Which biaxial strain in the (100) plane gives the target density for ZrHf2TiO8 (I-4)

I wanted to find the biaxial strain in the (100) plane at which ZrHf2TiO8 (I-4) had a density of 7.73 g/cm³, to within 0.03 g/cm³, and ran r2SCAN+D3(BJ) calculations in the unnamed plane-wave code to find it. I was limited to runs at -2.4, -1.2, 0, +1.2 and +2.4 %, so no intermediate settings were tried.

I started at 0 %, which gave 7.95 g/cm³. With the result too high, I used the fact that stretching a crystal usually lowers its density to pick the side of the next step. +2.4 % gave 7.72 g/cm³. Since that was close enough to 7.73 g/cm³, no further runs were needed.